### Selecting a crystal with a target density from crystals that contain nitrogen

This section seeks, among 13 crystals that contain nitrogen, a crystal whose density equals 5.093 g/cm³ to within 0.200 g/cm³, with each candidate calculated in turn using rSCAN as implemented in VASP 6.6.1.

Already known for each candidate is the mean atomic mass, which the following table lists.

| candidate | mean atomic mass (u) |
|---|---|
| Ga7As2P3N2 (Imm2) | 54.2 |
| ZnSiN2 (P3m1) | 30.4 |
| ScN (zinc blende) | 29.5 |
| Ba2NCl (R-3m) | 81.0 |
| Sc3Al2BN6 (P3m1) | 23.6 |
| Zr7NbN8 (C2/m) | 52.7 |
| Ba2H3NO6 (P-62m) | 32.3 |
| ScAlN2 (R-3m) | 25.0 |
| Nb3MoN4 (P-6m2) | 53.8 |
| TiN (rock salt) | 30.9 |
| YSc2N3 (P-3m1) | 36.8 |
| Sc2AlN3 (P-3m1) | 26.5 |
| YGaIn2N4 (Pm) | 55.5 |

Among crystals that contain nitrogen, a higher mean atomic mass has mostly gone together with a higher density in earlier results, which provides a guide for the search.

The search begins with ZnSiN2, whose density comes out as 4.831 g/cm³. Since this is too low, a crystal with a higher mean atomic mass is taken next: Ba2H3NO6, with a mean atomic mass of 32.3 u, which gives 4.041 g/cm³. This result for Ba2H3NO6 departs from the expected trend and moves away from the target, a sign that other factors besides the mean atomic mass play a part. The search is therefore continued. Because the value is below the target, YSc2N3 is tried next, since its mean atomic mass of 36.8 u is higher. It returns 4.909 g/cm³. This crystal is therefore the one that was sought, and the search ends here.